# Which of the crystals that contain scandium has the wanted transverse speed of sound

Calculations with MACE-MPA-0 in MACE 0.3.16 are used to find which of 11 crystals that contain scandium reaches a transverse speed of sound of 3.251 km/s, within 0.100 km/s. We go through the candidates one by one.

Each candidate comes with a known mean atomic mass, as listed here.

| candidate | structure | mean atomic mass (u) |
|---|---|---|
| ScN | rock salt | 29.48 |
| Lu2ScAlO6 | C2/m | 51.79 |
| ScInN2 | P-4m2 | 46.95 |
| ScAl2InO6 | P-3m1 | 30.97 |
| ScInO3 | P6_3/mmc | 41.55 |
| ScNbO4 | Pmc2_1 | 33.64 |
| YSc2Al2N5 | R-3m | 30.28 |
| Ba2ScCu3O7 | Pmmm | 47.87 |
| Sc2O3 | R-3c | 27.58 |
| Sc2TiGeO7 | Cm | 29.31 |
| ScAlIn2N4 | I-4 | 44.70 |

Among crystals that contain scandium, a higher mean atomic mass has mostly gone with a lower transverse speed of sound in earlier results. This helps us decide which candidate to try.

1. The first candidate is Sc2TiGeO7, which gives 3.724 km/s.
2. The value is above the target. We therefore choose ScNbO4, which has a higher mean atomic mass of 33.64 u, and obtain 3.807 km/s.
3. This is a setback. ScNbO4 lands further from the target, contrary to the rule of thumb, which shows that the mean atomic mass is not the only factor. We keep searching. We are above the target, so the next crystal should have a higher mean atomic mass. ScAlIn2N4 fits, with 44.70 u, and gives 3.171 km/s.

That is close enough to 3.251 km/s, and the search ends with this crystal.